Problem: at which share of Al replaced by In does the density of GaAlN2 (P3m1) reach 6.00 g/cm³, within 0.09 g/cm³? We answer this with calculations using PBE+D3(BJ) in VASP 6.6.1. Runs are possible only at the settings 0, 33.3, 66.7 and 100 %.

The first run is at 33.3 %. It gives 5.45 g/cm³.

That is too low. A single point does not show the trend. A run at 100 % gives 6.48 g/cm³.

We draw a straight line through the last two results. It meets the target near 69 %. We run at 66.7 %, the closest setting, and get 6.03 g/cm³.

This is within the tolerance. The search ends here.